### Searching crystals of three elements for a given minimum direct gap

Which of the 8 crystals of three elements has a minimum direct gap of 1.8 eV, give or take 0.1 eV? I checked one candidate at a time with PBE+D3 calculations in Quantum ESPRESSO. These calculations start from structures that had already been relaxed with r2SCAN+D3(BJ).

Each candidate's mean atomic mass was known in advance:

```json
[
  {"candidate": "ZnSnO2 (P4/nmm)", "mean atomic mass (u)": 54.0},
  {"candidate": "CdGeBr6 (R3)", "mean atomic mass (u)": 83.1},
  {"candidate": "AlB7N8 (P-6m2)", "mean atomic mass (u)": 13.4},
  {"candidate": "MgSnO2 (P4/nmm)", "mean atomic mass (u)": 43.8},
  {"candidate": "Bi2Sb4Te9 (P-3m1)", "mean atomic mass (u)": 136.9},
  {"candidate": "ZnSn5O6 (Pmm2)", "mean atomic mass (u)": 62.9},
  {"candidate": "Bi2Te2Se (R-3m)", "mean atomic mass (u)": 150.4},
  {"candidate": "MgSnO2 (P2_1/m)", "mean atomic mass (u)": 43.8}
]
```

The guide here was a trend from earlier results for crystals of three elements, in which a higher mean atomic mass mostly comes with a smaller minimum direct gap.

Starting with ZnSn5O6, I got a minimum direct gap of 1.4 eV. The value was below the target. Going to a lower mean atomic mass meant MgSnO2 (P4/nmm), at 43.8 u, which gave 1.7 eV. This one fits, and the search ended after two runs.